Which biaxial strain in the (0001) plane gives BaHgO2 (R-3m) a volume per atom of 23.603 Å³? We accept results within 0.020 Å³. The calculations use VASP with r2SCAN. Only a fixed set of settings can be used. These are -1.5, -1, -0.5 and 0 %.

We begin with 0 % and obtain 23.921 Å³. From physics we know that stretching a crystal usually gives it more volume. The current value is too high, so we move to -0.5 %. The result is 23.758 Å³. Fit a straight line to the last two points. It predicts the target at about -0.98 %. So we try -1 %, which gives 23.597 Å³. It is within the tolerance. So three runs were enough to reach the target.